# Finding a wanted volume per atom among crystals of three elements

Among 11 crystals of three elements, one is sought whose volume per atom equals 28.65 Å³ within 0.70 Å³. Each candidate is calculated in turn with revPBE in SIESTA.

Each candidate's mean atomic mass is known beforehand and appears in the following table.

| candidate | structure | mean atomic mass (u) |
|---|---|---|
| GeSnO4 | I-4 | 42.56 |
| HfP2S6 | Fdd2 | 48.09 |
| NbVO4 | Cmmm | 34.64 |
| HfAl2Co3 | P6/mmm | 68.21 |
| NbCr3N4 | P4/mmm | 38.12 |
| ZnWO4 | P2/c | 52.20 |
| CoNiSi4 | P4/mmm | 38.33 |
| TaIrO4 | Cmmm | 72.86 |
| TaWMo2 | P2/m | 139.17 |
| CsCd4As3 | P4/mmm | 100.91 |
| MgCd3Se4 | P3m1 | 84.68 |

In earlier results for crystals of three elements, those with a higher mean atomic mass mostly had a larger volume per atom. The search relies on this trend when choosing candidates. For the first candidate, NbVO4, the calculated volume per atom is 11.34 Å³. This is too low, so the next candidate should have a higher mean atomic mass: CsCd4As3, with 100.91 u. It gives 29.12 Å³. That result is within the tolerance, so this is the crystal that was sought.